## Biaxial strain in the (0001) plane and the minimum optical phonon frequency of TiSiC2 (P6_3mc)

Calculations with PBE in Quantum ESPRESSO 7.5 were used to find at which biaxial strain in the (0001) plane the minimum optical phonon frequency of TiSiC2 (P6_3mc) came to 86 cm⁻¹, within 1 cm⁻¹. No runs were possible at settings other than -2, -1, 0, +1 and +2 %.

The starting point was 0 %, where the value came out as 101 cm⁻¹. The result lay above the target, and a second point was needed to find the direction. At -2 % the value was 86 cm⁻¹. That value was close enough to 86 cm⁻¹, and the search stopped there, having taken two runs.